Dependence of the mean nearest-neighbour distance of Ni3Cu3Sn2 (Pm) on strain along [100] under uniaxial stress

The target is a mean nearest-neighbour distance of 2.555 Å for Ni3Cu3Sn2 (Pm), to within 0.002 Å. The setting varied is strain along [100] under uniaxial stress, and each run uses r2SCAN in the unnamed plane-wave code. Calculations are available only at the following settings: -2, -1, 0, +1 and +2 %.

A first calculation at 0 % returns 2.566 Å.

It is known that stretching a crystal usually moves its atoms apart. With the current value too high, the next run uses -2 % and yields 2.546 Å.

A straight line through the last two runs reaches the target at about -1.1 %. The nearest available setting is -1 %, which gives 2.556 Å.

The search is complete after three runs, since the result lies within the tolerance.